## Ge2SeS (single layer): determination of the biaxial strain in its plane required for a specified minimum direct gap

The aim is to establish, by PBEsol calculations in FLEUR, the biaxial strain in its plane at which the minimum direct gap of Ge2SeS (single layer) equals 1.228 eV to within 0.020 eV. Only the settings -2, -1, 0, +1 and +2 % are available for calculation.

The initial run was made at 0 % and gave 1.072 eV. Too low, and the direction is not yet known, so a second point was taken at -2 %, giving 0.916 eV.

A straight line through the last two runs suggests +2.0 %. The nearest setting that can be used is +2 %, giving 1.221 eV. This meets the target of 1.228 eV within tolerance. The search is complete after three runs.